For Si2N2O (Cmc2_1), which share of Si replaced by Ge gives a mean nearest-neighbour distance of 1.6844 Å within 0.0030 Å? Calculations with MS1 in VASP decide. Only the settings 0, 25, 50, 75 and 100 % are available for calculation.

Run 1 (75 %): 1.7285 Å.

Above the target, with no direction known from a single run. Run 2, at 100 %: 1.7819 Å.

Estimate (straight line, last two runs): 54 %. Available setting closest to it: 50 %, with 1.6927 Å.

Right direction, too short. Next run at 25 %: 1.6788 Å.

The available settings do not reach 1.6844 Å within the tolerance. The bracketing neighbours are 25 % and 50 %, and the closer of the two is 25 %, with 1.6788 Å. Joining the two results by a straight line, the target corresponds to about 35 %.

The runs, in order of execution:

```json
[
  {"share replaced (%)": 75, "mean nearest-neighbour distance (Å)": 1.7285},
  {"share replaced (%)": 100, "mean nearest-neighbour distance (Å)": 1.7819},
  {"share replaced (%)": 50, "mean nearest-neighbour distance (Å)": 1.6927},
  {"share replaced (%)": 25, "mean nearest-neighbour distance (Å)": 1.6788}
]
```